### Determination of the strain along [100] under uniaxial stress at which AgW2 (Fmmm) reaches a target Fermi velocity

Target: Fermi velocity of AgW2 (Fmmm) equal to 5.473 ×10⁵ m/s, tolerance 0.010 ×10⁵ m/s. Variable: strain along [100] under uniaxial stress. Method: SCAN. Program: VASP 6.6.1. Structures used in these calculations had been relaxed with PBE. Runs are available only at the following settings: -1.5, -0.75, 0, +0.75 and +1.5 %.

The first run is made at −0.75 % and gives 5.282 ×10⁵ m/s. Since the value falls short of the target and a single point gives no slope, a run at 0 % follows. Result: 5.353 ×10⁵ m/s. Assuming a linear dependence between the last two runs gives +1.27 %. The closest setting available, +1.5 %, yields 5.472 ×10⁵ m/s. The search is terminated: the tolerance is satisfied after three runs.